# Matching a wanted work function within films with (101) faces

Which of 10 films with (101) faces has a work function of 5.10 eV, within 0.08 eV? We calculate the work function for one candidate at a time with r2SCAN in the unnamed plane-wave code. Earlier calculations provide the following values of the mean nearest-neighbour distance for the candidates.

| candidate | crystal structure | film | mean nearest-neighbour distance (Å) |
|---|---|---|---|
| VO2(101) | P4_2/mnm | 11.9 Å | 1.793 |
| Nb2Ni(101) | I4/mcm | 11.4 Å | 2.528 |
| WMo8(101) | I4/mmm | 8.9 Å | 2.614 |
| CoIrSi4(101) | P4/mmm | 6.4 Å | 2.286 |
| Ti4AlRu5(101) | P4/mmm | 11.9 Å | 2.519 |
| Th3Si2(101) | P4/mbm | 7.3 Å | 2.800 |
| Sc2Sb(101) | P4/nmm | 7.3 Å | 2.853 |
| Th4AgAu(101) | – | 9 Å, Au at the surface | 3.064 |
| Ta3WMo2(101) | P4/mmm | 9.1 Å | 2.690 |
| Ti5Pb2Sb8(101) | – | 11 Å, Pb at the surface | 2.789 |

Among films with (101) faces, a larger mean nearest-neighbour distance mostly goes with a smaller work function, according to earlier results. The search uses this to choose among the candidates.

1. For the first candidate, WMo8(101), the calculation yields a work function of 3.83 eV.
2. To bring the result up toward the target, we choose a smaller mean nearest-neighbour distance: VO2(101) with 1.793 Å, giving 5.17 eV.

With this result, the crystal matches the target, and the search finishes.